**Tuning the minimum direct gap of TaNbO5 (Pm) by changing the pressure**

In this example, the question is at which pressure the minimum direct gap of TaNbO5 (Pm) reaches 2.937 eV, within 0.010 eV. To answer it, we run calculations with r2SCAN in VASP. Keep in mind that runs can only be done at the following settings: 0, 1.5, 3, 4.5 and 6 GPa.

Starting at 0 GPa, the result is 2.848 eV. Because we started at an extreme setting and the result was too low, there is only one direction left to go. Next comes 1.5 GPa, which gives 2.897 eV. Using a straight line through the two latest results, the estimate is about 2.7 GPa. The closest setting we can use is 3 GPa, and it yields 2.962 eV. Here no available setting hits the target. Between 1.5 GPa and 3 GPa, two neighbours, the results fall on either side of 2.937 eV, and both miss the tolerance. The nearest result comes from 3 GPa: 2.962 eV. A straight-line estimate puts the target at about 2.4 GPa.

The table below lists every run described above, in the order in which it was made.

```
pressure (GPa)  minimum direct gap (eV)
0                                 2.848
1.5                               2.897
3                                 2.962
```